# Locating a wanted minimum direct gap among crystals that contain zinc

For 13 crystals that contain zinc I look for a minimum direct gap of 1.61 eV, allowing 0.10 eV. The minimum direct gap is calculated in the unnamed code with HSE06, one candidate after another.

The following table collects the volumes per atom of the candidates, taken from earlier calculations.

```json
[
  {"candidate": "ZnSnAsP", "structure": "R3m", "volume per atom (Å³)": 24.20},
  {"candidate": "MgZnTe2", "structure": "I-42d", "volume per atom (Å³)": 31.35},
  {"candidate": "ZnS", "structure": "R3m", "volume per atom (Å³)": 19.97},
  {"candidate": "ZnCu2SnSe2S2", "structure": "Fmm2", "volume per atom (Å³)": 21.77},
  {"candidate": "ZnSnAs2", "structure": "I-42d", "volume per atom (Å³)": 25.52},
  {"candidate": "Zn2AlAuTe4", "structure": "I-42m", "volume per atom (Å³)": 29.50},
  {"candidate": "Sr2ZnCu2S2O2", "structure": "I4/mmm", "volume per atom (Å³)": 15.87},
  {"candidate": "ZnTe", "structure": "R3m", "volume per atom (Å³)": 29.03},
  {"candidate": "ZnAl4As4Se", "structure": "R3m", "volume per atom (Å³)": 22.98},
  {"candidate": "HgZnTe2", "structure": "P3m1", "volume per atom (Å³)": 32.13},
  {"candidate": "MgZnS2", "structure": "P3m1", "volume per atom (Å³)": 21.34},
  {"candidate": "ZnGeSb2", "structure": "I-42d", "volume per atom (Å³)": 28.65},
  {"candidate": "Sr2ZnWO6", "structure": "I4/m", "volume per atom (Å³)": 12.49}
]
```

In earlier results for crystals that contain zinc, crystals with a larger volume per atom mostly had a smaller minimum direct gap. I rely on this when picking the next candidate.

The first candidate is MgZnS2, and its minimum direct gap comes out as 3.62 eV. That is too high, so I turn to a crystal with a larger volume per atom: Zn2AlAuTe4, whose volume per atom is 29.50 Å³. It gives 1.64 eV. This crystal meets the target of 1.61 eV, so the search ends here.